Using Quantum ESPRESSO and PBEsol, the density of states near the Fermi level is calculated for candidates from a set of 9 crystals of space group R-3m that contain nitrogen, one at a time, until a value within 0.006 states/eV per atom of 0.356 states/eV per atom is found.

The candidates and their mean nearest-neighbour distance, as obtained in earlier calculations:

```
candidate,mean nearest-neighbour distance (Å)
Zr3Nb2N5,2.2308
Ti4CN3,2.1072
ZrTi3N4,2.1318
Zr2Ti2C3N,2.2102
Zr4CN3,2.2831
ZrHfN2,2.2483
ZrNb4N5,2.1959
Cd2NF,2.3751
Hf4CN3,2.2534
```

Among crystals of space group R-3m that contain nitrogen, a larger mean nearest-neighbour distance has mostly gone with a lower density of states near the Fermi level in earlier results. The next candidate is chosen on this basis.

Candidate 1: Zr2Ti2C3N. Calculated density of states near the Fermi level: 0.245 states/eV per atom.

Below target. Selecting a smaller mean nearest-neighbour distance: Ti4CN3, mean nearest-neighbour distance 2.1072 Å, result 0.358 states/eV per atom.

The search is complete: the crystal sought has been identified after two runs.